We search 11 crystals that contain gallium for one whose volume per atom equals 11.6 Å³ within 0.7 Å³. Each candidate in turn gets a calculation with PBEsol in VASP 6.6.1. The known mean atomic mass of all candidates appears in the following table.

| candidate | mean atomic mass (u) |
|---|---|
| Al6GaInAs2P6 (Cm) | 42.63 |
| Zn3Ga2O6 (R3m) | 39.23 |
| Ga2SbP3 (I-4m2) | 59.02 |
| GaCd2AuO4 (Aem2) | 69.44 |
| Sc6GaBiC2 (P4/mmm) | 57.25 |
| Al2Ga3Sb3N2 (Cm) | 65.64 |
| Sc3GaIn2N6 (R3) | 43.19 |
| Y2GaInN4 (P2/m) | 52.30 |
| Ga2In4Sb5N (P3m1) | 101.79 |
| GaIn3BiAs3 (Amm2) | 105.99 |
| MgGa2GeN4 (I-4) | 36.55 |

To choose among the candidates, the search uses what earlier results show for crystals that contain gallium, namely that a higher mean atomic mass mostly comes with a larger volume per atom.

A first calculation for Ga2SbP3 yields 23.0 Å³.

This is too high, so the next candidate has a lower mean atomic mass: MgGa2GeN4, with 36.55 u. It gives 11.5 Å³.

That matches the target of 11.6 Å³, and the search stops after two runs.